To find which of 9 crystals of space group Cm reaches a mean nearest-neighbour distance of 3.0532 Å within 0.0200 Å, the candidates are calculated one by one with rVV10 in the unnamed code.

Listed below is the mean atomic mass of each candidate, which is already known.

| candidate | mean atomic mass (u) |
|---|---|
| Bi3SbTe5Se | 147 |
| AlGa2In3Se3S3 | 70 |
| SnSeS | 77 |
| PdWSe2S2 | 85 |
| Sn2Pb2Te3Se3 | 127 |
| AlInSe2 | 75 |
| Sb6Te4Se4S | 106 |
| SnSb2Te3S | 111 |
| WMoTe2S2 | 100 |

Among crystals of space group Cm, a higher mean atomic mass has mostly gone with a larger mean nearest-neighbour distance in earlier results, and the choice of candidates follows this.

First, Sn2Pb2Te3Se3 is calculated, giving a mean nearest-neighbour distance of 2.9394 Å. Since the value is too low, a crystal with a higher mean atomic mass is chosen next. This is Bi3SbTe5Se, with 147 u, and it gives 3.0541 Å. Since the result is close enough to the target of 3.0532 Å, this is the crystal sought, found after two runs.